The task is to find, among 8 crystals that contain sulfur, a crystal whose effective hole mass lies within 0.01 mₑ of 0.41 mₑ. Candidates are calculated one after the other with r2SCAN+D3(BJ) in VASP. All structures used here had first been relaxed with PBEsol. Values of the band gap for all candidates come from earlier calculations and are shown here.

| candidate | structure | band gap (eV) |
|---|---|---|
| MgZnCd2S4 | P3m1 | 2.158 |
| Cd5HgSe4S2 | P3m1 | 0.591 |
| MgZn2SeS2 | I-4m2 | 2.623 |
| ZnCd5Se4S2 | P3m1 | 1.177 |
| Ge2Se3S | C2 | 1.829 |
| Mg3Te2S | P-3m1 | 0.954 |
| Mg6ZnS7 | R-3m | 2.452 |
| MgCd2SeS2 | I-4m2 | 1.932 |

For crystals that contain sulfur, earlier results indicate that the band gap and the effective hole mass tend to rise together: a larger band gap mostly means a larger effective hole mass. The choice of candidates follows this. Starting with Mg6ZnS7, the calculation gives 0.87 mₑ. The result is too high. Turning to a smaller band gap, the next candidate is Cd5HgSe4S2 (0.591 eV), which gives 0.24 mₑ. The last two results, joined by a straight line, point to a band gap of about 1.093 eV. Running ZnCd5Se4S2 (1.177 eV), the nearest remaining, gives 0.37 mₑ. This is too low, so a crystal with a larger band gap is next: Ge2Se3S, whose band gap is 1.829 eV. It gives 0.48 mₑ. Taken together, the results so far and the rule that guided the search place the band gap of the wanted crystal between 1.177 eV and 1.829 eV. None of the candidates still untried falls within that interval, so the search ends here after four runs. The closest result was that of ZnCd5Se4S2, at 0.37 mₑ.